### Maximum zone-centre phonon frequency without LO shift across crystals of four elements: finding a crystal with a set value

We are given 8 crystals of four elements and need one with a maximum zone-centre phonon frequency without LO shift of 310.2 cm⁻¹, to within 9.0 cm⁻¹. Candidates are calculated one by one using MACE-MPA-0 in MACE. Before starting, we collect the mean nearest-neighbour distance of each candidate from earlier calculations in a table.

| candidate | structure | mean nearest-neighbour distance (Å) |
|---|---|---|
| CsLaNi4As4 | C2/m | 2.5314 |
| Ti2CoNiSi2 | Pmn2_1 | 2.3963 |
| HfPtSiP | P4/nmm | 2.6341 |
| SmTiSO2 | P4/mmm | 2.2111 |
| CoIr2RuSi8 | P4mm | 2.4084 |
| GeSnPb7C7 | P3m1 | 2.3167 |
| La2HfTe2N2 | P-6m2 | 2.5786 |
| La2YAlO6 | P-6m2 | 2.1269 |

Since earlier results for crystals of four elements show that a larger mean nearest-neighbour distance mostly comes with a lower maximum zone-centre phonon frequency without LO shift, the mean nearest-neighbour distance serves as a guide.

We begin with GeSnPb7C7 and obtain 449.5 cm⁻¹. To bring the value down, CoIr2RuSi8 is calculated (mean nearest-neighbour distance 2.4084 Å, larger): 361.3 cm⁻¹. Too high, then. Next is CsLaNi4As4, whose mean nearest-neighbour distance of 2.5314 Å is larger, and it yields 231.1 cm⁻¹. Taken together, the results so far and the rule that guided the search place the wanted crystal at a mean nearest-neighbour distance between 2.4084 Å and 2.5314 Å. None of the untried candidates falls in that interval, so the search ends here without a match. The closest result was that of CoIr2RuSi8, at 361.3 cm⁻¹.